Our task is to find, among 12 crystals of space group I4mm that contain oxygen, a crystal whose effective hole mass is 0.515 mₑ, within 0.020 mₑ. We use r2SCAN in the unnamed plane-wave code and calculate one candidate after another. Here is the band gap for each candidate, as found in earlier calculations:

| candidate | band gap (eV) |
|---|---|
| BaSrCa2Sb2O | 1.003 |
| Sr2Ca2BiSbO | 1.169 |
| YBiTeO2 | 1.220 |
| Th4Se3SO4 | 1.306 |
| Ca4BiPO | 1.439 |
| Ca4BiSbO | 1.264 |
| HfTiGe2O6 | 1.869 |
| BaCa3Sb2O | 1.131 |
| Y2Bi3SbBr2O8 | 1.520 |
| ZrHfTi2Pb4O12 | 2.067 |
| Ca4BiAsO | 1.454 |
| HfTiSn2O6 | 1.821 |

We can use a trend seen in earlier results for crystals of space group I4mm that contain oxygen. Those with a larger band gap mostly have a larger effective hole mass, which tells us where to look. The first candidate is Th4Se3SO4, which gives 0.387 mₑ. Since the result is too low, the next candidate should have a larger band gap. We take Ca4BiAsO (1.454 eV) and get 0.305 mₑ. The value for Ca4BiAsO went the wrong way, even though its band gap suggested otherwise. So the band gap is not all that counts, and we continue. To bring the value up, we go to a crystal with a larger band gap: HfTiSn2O6, at 1.821 eV. This gives 0.518 mₑ. This crystal matches the target of 0.515 mₑ, so we are done after three runs.